### Picking a crystal by its ionisation energy among films with (10-10) faces

Which of these 14 films with (10-10) faces has an ionisation energy of 6.8 eV, within 0.1 eV? We'll check them one by one, using HSE06@PBE in GPAW. Before these runs, the structures had already been relaxed, using PBEsol.

The table below shows the band gap for each candidate. We have these from earlier calculations.

| candidate | crystal structure | film | band gap (eV) |
|---|---|---|---|
| ZrSiC2(10-10) | P6_3mc | 8.6 Å | 0.778 |
| Ga4BN5(10-10) | – | 14 Å, B at the surface | 3.195 |
| ZnSe(10-10) | wurtzite | 10.3 Å | 2.725 |
| MgO(10-10) | – | 14 Å, Mg at the surface | 4.508 |
| CdTe(10-10) | wurtzite | 7.9 Å | 2.097 |
| Sn3Te2Se(10-10) | P-3m1 | 15.1 Å | 0.273 |
| SrCa2F6(10-10) | P-3m1 | 6.8 Å | 8.053 |
| BaCl2(10-10) | – | 14 Å, Cl at the surface | 6.040 |
| MgTe(10-10) | wurtzite | 11.9 Å | 3.272 |
| AgCl(10-10) | wurtzite | 10.9 Å | 2.777 |
| Ga5InAs6(10-10) | P31m | 12.1 Å | 1.782 |
| Li2HCl(10-10) | R-3m | 4.8 Å | 4.501 |
| InP(10-10) | wurtzite | 10.8 Å | 1.687 |
| GaInS3(10-10) | R32 | 5.5 Å | 3.028 |

Earlier results for films with (10-10) faces show a pattern. Those with a larger band gap mostly have a higher ionisation energy. We use that to pick the next candidate. The first run is BaCl2(10-10), and it gives 7.8 eV. The value is too high, so we move to a smaller band gap. We take MgO(10-10) (4.508 eV) and get 6.8 eV. That is within the tolerance of the target. So we have found it, after two runs.